At what biaxial strain in the (10-10) plane does the in-plane stress of Ge (P6_3/mmc) come to -2.2 GPa, within 0.4 GPa? The runs below, done with PBEsol in GPAW, answer this. I should say that runs are possible at -3, -1.5, +1.5 and +3 % and at nothing in between.

I started at +3 %, which gave 3.9 GPa.

The value so far is too high. Since more stretching needs more tensile stress, the next setting belongs on the side that corrects this, so I tried +1.5 %, which gives 2.2 GPa.

A linear estimate from the last two runs gives about -2.4 %. The next run was therefore at -3 %, the nearest available setting, with a result of -4.9 GPa.

A straight line through the last two runs reaches the target at about -1.3 %. The nearest setting available is -1.5 %, which gave -2.3 GPa.

This result is close enough to -2.2 GPa, so no further runs are needed. The search took four runs in total.